### The static permittivity of AlBN2 (P3m1) as a function of pressure

We want to find the pressure at which AlBN2 (P3m1) has a static permittivity of 10.07, to within 0.04. The calculations use PBEsol in Quantum ESPRESSO. Only the settings 0, 4, 8 and 16 GPa can actually be computed here.

A first run at 0 GPa comes out at 10.35. We started at the edge of the range and landed too high. From here the search can only go one way, so we try 4 GPa. This gives 10.09. This is within the tolerance, and no further runs are needed.